At which share of Bi replaced by Sb does the volume per atom of BaSrBi6 (P4/mmm) come to 32.3 Å³, within 0.2 Å³? We determine this with PBE in SIESTA. The available settings are 0, 16.7, 50, 83.3 and 100 %, and no others.

Our first run uses 16.7 % and returns 33.3 Å³. Since the result is too high and one run does not fix the direction, a second run follows at 83.3 %. It gives 31.2 Å³. A linear estimate from the last two runs places the target near 48 %. We run at 50 %, the closest setting available, and obtain 32.2 Å³. The value falls within the tolerance, and the search concludes here.